The formation energy of 9 crystals that contain yttrium is calculated one candidate after another with PBE in VASP, until one is within 0.10 eV/atom of -1.36 eV/atom.

From earlier calculations, the volume per atom of each candidate is known. The values are given in the following table.

```
candidate	structure	volume per atom (Å³)
Y4ZrHfO10	Amm2	15.76
Y4Fe3Bi8	P-4m2	26.23
YScAl2Ga2N6	Pmm2	10.61
Y5Fe8Ni2	I-4	16.05
Sm3Y3V3Fe20	R3m	15.16
Y5InN6	C2/m	14.49
Nd3Y7Mg3Cr	P6_3/mmc	30.13
YHO2	Pmn2_1	11.74
Y2ZnHg	Heusler	24.55
```

The choice was guided by earlier results for crystals that contain yttrium, in which a larger volume per atom mostly comes with a higher formation energy.

1. YHO2 is calculated first. Its formation energy is -2.65 eV/atom.
2. Since the value is too low, the next candidate should have a larger volume per atom. Y5Fe8Ni2 (16.05 Å³) is chosen and gives -0.14 eV/atom.
3. A straight line through the last two results puts the target at a volume per atom of about 13.96 Å³. Of the crystals left, Y5InN6 comes nearest, at 14.49 Å³, and gives -1.39 eV/atom.

Since the result agrees with -1.36 eV/atom, this crystal is the one that was looked for.